Working out the biaxial strain in the (0001) plane needed for a given minimum direct gap in SiC (wurtzite)

What we set out to find was the biaxial strain in the (0001) plane that brought the minimum direct gap of SiC (wurtzite) to 3.698 eV within 0.020 eV, using PBE calculations in Elk 10.4.9. The geometries came from an earlier relaxation with PBEsol. Only the settings 0, +1, +2 and +3 % are admissible for the calculations.

We opened with a run at 0 %. It returned 3.975 eV. That first run, at the outermost setting, gave a value that was too high. Nothing lay past it, so we went the other way to +1 %, and the result was 3.844 eV.

A straight line through the last two runs reached the target at about +2.1 %. The nearest setting available was +2 %, and it gave 3.711 eV. That fell inside the tolerance, and we were done after three runs.